## Search for a target bulk modulus among crystals of space group I4/mmm

This section identifies which of 13 crystals of space group I4/mmm has a bulk modulus of 209.31 GPa, within 7.00 GPa. The bulk modulus is calculated for one candidate at a time with HSE06 in the unnamed plane-wave code. The table below lists the formation energy of each candidate, taken from earlier calculations.

\begin{tabular}{lr}
\hline
candidate & formation energy (eV/atom) \\
\hline
WGe2 & 0.0546 \\
CoGe2 & 0.4239 \\
NbAl5Ni2 & -0.6014 \\
TaPt2 & -0.9413 \\
Tl4Bi3Sb & 0.0386 \\
ZrCo2Si2 & -0.6779 \\
V2Ga & -0.2896 \\
InNiSn & -0.1792 \\
Hf3C2N & -1.3615 \\
AlNi2 & -0.4332 \\
Al4Co2RhRu & -0.8066 \\
Zr3C2N & -1.3411 \\
Ti3C2N & -1.3362 \\
\hline
\end{tabular}

For crystals of space group I4/mmm, previous results show a lower bulk modulus in most cases where the formation energy is higher. This relation directs the search. Tl4Bi3Sb is taken first and gives 33.60 GPa. This is too low, so a crystal with a lower formation energy is taken next: Ti3C2N, whose formation energy is -1.3362 eV/atom. It gives 290.94 GPa. Joining the two latest results by a straight line gives a formation energy of roughly -0.9001 eV/atom for the target. Among those left, TaPt2 (-0.9413 eV/atom) is nearest, and its result is 275.65 GPa. Since the result is too high, AlNi2 is chosen next for its higher formation energy (-0.4332 eV/atom). Its calculation yields 180.29 GPa. A straight line through the last two results places the target at a formation energy of about -0.5878 eV/atom. Of the remaining candidates, NbAl5Ni2 comes closest (-0.6014 eV/atom) and gives 146.02 GPa. The result for NbAl5Ni2 moved away from the target, contrary to the rule of thumb, so the formation energy does not determine the outcome alone. The search continues. Since the result is too low, Al4Co2RhRu is chosen next for its lower formation energy (-0.8066 eV/atom). Its calculation yields 210.70 GPa. This crystal is therefore the one sought, and the search ends.